The question here is at which pressure the lattice parameter c of H4SeC7 (Pbca) reaches 18.47 Å, within 0.09 Å. I answer it with calculations using HSE06+D3 in VASP 6.6.1. For reference, the settings that can be run are 0, 1, 2 and 4 GPa. Values in between cannot be computed directly.

Starting at 2 GPa, the calculation gives 18.08 Å.

So far the result is too low. It is known that pressure usually shortens the lattice parameters. That points to 0 GPa as the next setting, and it gives 19.25 Å.

From the last two runs, a linear estimate gives 1.3 GPa. The closest setting available is 1 GPa, and it gives 18.46 Å.

With this result inside the tolerance, the search is complete after three runs.